### A crystal with the wanted density among crystals that contain bromine

I search 10 crystals that contain bromine for a density of 3.18 g/cm³, within 0.10 g/cm³. Each candidate gets its own PBEsol calculation in the unnamed code. The table below lists the mean atomic mass of each candidate, which is already known.

| candidate | mean atomic mass (u) |
|---|---|
| TlBr (Cmcm) | 142.14 |
| TlZnBr3 (cubic perovskite) | 101.89 |
| Sr2OsBrO3 (P4/nmm) | 70.48 |
| BeBr2 (Ibam) | 56.27 |
| RbBr (rock salt) | 82.69 |
| CsSnBr3 (cubic perovskite) | 98.27 |
| KBr (R-3m) | 59.50 |
| NaBr (rock salt) | 51.45 |
| Ca2BBrN2 (R-3m) | 33.15 |
| Cs2IBr (R-3m) | 118.16 |

The choice follows a trend from earlier results for crystals that contain bromine: a higher mean atomic mass mostly comes with a higher density.

I start with TlZnBr3, which gives 6.25 g/cm³. Too high, so I move to a lower mean atomic mass. Ca2BBrN2 has 33.15 u and comes out at 3.04 g/cm³. The result falls short, so a crystal with a higher mean atomic mass comes next. For NaBr (51.45 u) I get 3.28 g/cm³. It falls within the tolerance, so this crystal is the one, found after three runs.